### Screening crystals of three elements by minimum direct gap

Which of 12 crystals of three elements has a minimum direct gap of 2.175 eV, within 0.100 eV? The minimum direct gap is calculated with GLLB-SC in GPAW, one candidate at a time. The structures used here had been relaxed beforehand with a different method, PBE+D3(BJ). Here is the mean atomic mass of every candidate, which is known beforehand.

| candidate | mean atomic mass (u) |
|---|---|
| ZnCd2Cl6 (P-3m1) | 55.88 |
| GaTeCl (Pnnm) | 77.59 |
| Ca4BiI5 (I4/mmm) | 100.38 |
| Bi4Te3Se3 (P2/m) | 145.56 |
| MoSeS (P-3m1) | 68.99 |
| Hf5Se4S6 (P3m1) | 93.38 |
| Bi2Te2S (R3m) | 141.04 |
| Zr3HfSe8 (P-3m1) | 90.33 |
| Ca4PI5 (I4/mmm) | 82.58 |
| TaSbCl8 (Cmmm) | 58.63 |
| YBiTe3 (R3m) | 136.14 |
| WMoS4 (Pmma) | 68.01 |

Earlier results for crystals of three elements show that those with a higher mean atomic mass mostly have a smaller minimum direct gap, which helps guide the choice.

For the first candidate, MoSeS, the calculated minimum direct gap is 1.832 eV. That is too low, so a crystal with a lower mean atomic mass is next: TaSbCl8, whose mean atomic mass is 58.63 u. It gives 2.173 eV. That is a match, which ends the search after two runs.